### The biaxial strain in the (001) plane at which HfGeO4 (Pmn2_1) reaches a target volume per atom

Runs with PET-MAD-S 1.6 in UPET 0.3.1 are used to find the biaxial strain in the (001) plane at which HfGeO4 (Pmn2_1) has a volume per atom of 17.849 Å³, to within 0.020 Å³. Calculations are available only at the following settings: -1.6, -0.8, 0, +0.8 and +1.6 %.

Starting at 0 %, the result is 17.749 Å³.
The next run uses +1.6 % and gives 17.854 Å³. This choice follows from the value so far being too low, since stretching a crystal usually gives it more volume.
As this falls within the tolerance, the search is complete.
An interpolation between the runs places exactly 17.849 Å³ at about +1.524 %.